Which pressure gives the band gap we want for CaTe (rock salt)

The question for this entry: at which pressure does the band gap of CaTe (rock salt) reach 0.882 eV, within 0.020 eV? We answer it with LDA calculations in CP2K 2026.2. Only 0, 2, 4, 6 and 8 GPa are available as settings for a run.

A first calculation at 8 GPa yields 0.773 eV. Because the first run already used an extreme setting and its value was too low, the search can only move in one direction. We tried 4 GPa next, which gives 1.007 eV. Fitting a straight line to the last two runs gives an estimate of about 6.1 GPa. We take 6 GPa, as close as we can get, and obtain 0.887 eV. This is within the tolerance, and the search is complete after three runs.